## Finding the biaxial strain in the (100) plane that gives LuMnHg2 (P4/mmm) a chosen in-plane stress

The question here is which biaxial strain in the (100) plane sets the in-plane stress of LuMnHg2 (P4/mmm) to 1.24 GPa, within 0.20 GPa, and we answer it with MACE-MPA-0 calculations in MACE 0.3.16. Calculations are possible at -2, -1, +1 and +2 % and at no intermediate or further settings.

The search begins at -1 %, where the result is -0.59 GPa. So far the result is too low, and more stretching needs more tensile stress. The search therefore continues with +2 % and obtains 1.61 GPa. With the target between the values at -1 % and +2 %, we choose +1 % in between and get 0.77 GPa. The target of 1.24 GPa lies between the results for +1 % and +2 %, two neighbouring settings, but neither result falls within the tolerance. The closer of the two is +2 %, with 1.61 GPa. A straight line between both results reaches the target at about +1.6 %.